Looking through crystals of space group P-3m1 that contain lead for a given maximum zone-centre phonon frequency without LO shift

We want a crystal with a maximum zone-centre phonon frequency without LO shift of 200.3 cm⁻¹, give or take 5.0 cm⁻¹, from a set of 10 crystals of space group P-3m1 that contain lead. Each candidate gets its own PBEsol calculation in VASP. The candidates and their known mean atomic mass are as follows.

```json
[
  {"candidate": "Ge2PbTe3", "mean atomic mass (u)": 122.54},
  {"candidate": "ZrPb2O6", "mean atomic mass (u)": 66.85},
  {"candidate": "BaPb2S3", "mean atomic mass (u)": 107.98},
  {"candidate": "HgPb2Te3", "mean atomic mass (u)": 166.30},
  {"candidate": "Pb3TeSe2", "mean atomic mass (u)": 151.19},
  {"candidate": "CdPb2S3", "mean atomic mass (u)": 103.83},
  {"candidate": "SrSi2Pb2", "mean atomic mass (u)": 111.64},
  {"candidate": "Sn2PbTe3", "mean atomic mass (u)": 137.90},
  {"candidate": "CdPb2SeS2", "mean atomic mass (u)": 111.65},
  {"candidate": "Pd2Pb3", "mean atomic mass (u)": 166.89}
]
```

Earlier results for crystals of space group P-3m1 that contain lead show that those with a higher mean atomic mass mostly have a lower maximum zone-centre phonon frequency without LO shift. We use this to choose the next candidate. Candidate one is HgPb2Te3, which gives 109.9 cm⁻¹. The result is too low. We move to Sn2PbTe3, whose mean atomic mass is lower at 137.90 u, and get 132.1 cm⁻¹. Since the result is too low, we turn to CdPb2SeS2, which has a lower mean atomic mass (111.65 u). It gives 237.9 cm⁻¹. By a linear estimate, the target needs a mean atomic mass of about 120.98 u. Among the remaining crystals, Ge2PbTe3 is closest at 122.54 u. Its result is 159.2 cm⁻¹. After four runs, nothing fits. Judging from the results and the search rule, the mean atomic mass we need should lie between 111.65 u and 122.54 u, and no candidate left to try has a value there. Nearest was CdPb2SeS2, with 237.9 cm⁻¹.